The task is to find a crystal with a density of states near the Fermi level of 0.525 states/eV per atom among 10 crystals of space group I4/mcm. A result within 0.020 states/eV per atom counts. We run LAK in VASP, one candidate at a time. Before these calculations, each structure was relaxed with PBEsol. To guide the choice, we use the mean atomic mass. It is known for all candidates, as listed below.

```
candidate  mean atomic mass (u)
Fe2B                      40.83
SrRuO3                    47.34
Nb2B                      65.54
Ta2B                     124.24
Zr2Fe                     79.43
CuGe2                     69.60
RuPbO3                    71.25
Ta2Be                    123.64
Ta2Ni                    140.20
Zr2Cu                     82.00
```

Among crystals of space group I4/mcm, a higher mean atomic mass mostly goes with a higher density of states near the Fermi level. This guides our choice.

We start with Ta2Ni. The result is 0.775 states/eV per atom.

Above the target, so the next candidate should have a lower mean atomic mass. Ta2Be, at 123.64 u, gives 0.530 states/eV per atom.

So this is the crystal that matches the target of 0.525 states/eV per atom. The search ends.